## Candidates from films with (010) faces for a given electron affinity

Question: which of 8 films with (010) faces has an electron affinity of 3.8 eV, within 0.1 eV? The electron affinity is calculated for one candidate at a time, with rev-vdW-DF2 in CP2K 2026.2. Listed here: band gap for every candidate, taken from earlier calculations.

| candidate | crystal structure | film | band gap (eV) |
|---|---|---|---|
| Si3Ge(010) | Imm2 | 12.8 Å, H-capped | 0.8 |
| Lu2YSc3In3N9(010) | – | 7 Å, Lu at the surface | 1.0 |
| YIn2N3(010) | Immm | 9.6 Å | 0.3 |
| YScInN3(010) | – | 7 Å, Y at the surface | 1.2 |
| Ru2Te3Se(010) | – | 13 Å, Se at the surface | 0.2 |
| Ru2Te3S(010) | – | 13 Å, S at the surface | 0.2 |
| YSc3Ga2In3N9(010) | – | 7 Å, Ga at the surface | 0.3 |
| YSc3Al2In3N9(010) | – | 7 Å, Al at the surface | 0.7 |

Guide for the choice: in earlier results for films with (010) faces, a larger band gap mostly comes with a smaller electron affinity. Starting with YSc3Al2In3N9(010), the electron affinity comes out at 4.2 eV. To bring the value down, Lu2YSc3In3N9(010) is chosen (band gap 1.0 eV, larger). Result: 3.2 eV. A straight line through the last two results puts the target at a band gap of about 0.8 eV. Nearest among those left is Si3Ge(010) (0.8 eV), which gives 3.8 eV. This crystal fits the target, and the search ends after three runs.